### Finding the biaxial strain in the (010) plane that gives Mn2CoNi (Pmmm) a chosen maximum atomic spin moment

The goal is to find the biaxial strain in the (010) plane that gives Mn2CoNi (Pmmm) a maximum atomic spin moment of 2.48 μB, within 0.02 μB. Calculations with PBE in Quantum ESPRESSO 7.5 are used for this. Results can be computed for -1.2, 0, +1.2 and +2.4 %, but not for any other setting.

The first calculation is at -1.2 %. The result is 2.36 μB. The first result, taken at the outermost setting, was under the target. The search can only move one way from there, so +1.2 % followed, giving 2.61 μB.

I drew a straight line through the last two results. It meets the target at about 0.0 %. The nearest setting is 0 %, which gives 2.47 μB. This is within the tolerance. The search is complete.